**Identification among crystals that contain selenium of a crystal with a given effective electron mass**

This entry records the search for a crystal, among 14 crystals that contain selenium, with an effective electron mass of 0.34 mₑ, within 0.03 mₑ. The effective electron mass is calculated with r2SCAN in the unnamed code, one candidate at a time.

Previous calculations give the following values of the band gap for the candidates.

| candidate | structure | band gap (eV) |
|---|---|---|
| Zr4Se7S | C2 | 1.91 |
| Zn2TeSe | Cm | 1.57 |
| MgAlGaSe4 | I-4 | 2.93 |
| Cu2Se | Pn-3m | 1.92 |
| Ge4Se7S | C2 | 2.05 |
| AlCd2AgSe4 | I-42m | 1.30 |
| Cd2TeSe | Cm | 0.83 |
| LiGa3As2Se2 | P-4m2 | 1.23 |
| Mg6SeS5 | P-62m | 3.87 |
| Zn3Cd3Se2S4 | P3m1 | 1.66 |
| MgZn4HgSe2S4 | Cm | 1.54 |
| Zn2AlAgSeS3 | Cm | 2.22 |
| Al4SeC2S | I-4 | 1.87 |
| AlCd2AuSe4 | I-42m | 0.68 |

For crystals that contain selenium, previous results show a tendency for the effective electron mass to be larger where the band gap is larger. This is used to guide the search.

The first candidate is AlCd2AuSe4, whose effective electron mass comes out as 0.09 mₑ. Too low. The search turns to LiGa3As2Se2, whose band gap of 1.23 eV is larger, and finds 0.11 mₑ. This lies below the target. With its larger band gap of 1.87 eV, Al4SeC2S is calculated next and gives 0.32 mₑ. The result is within the tolerance, and the search ends with this crystal.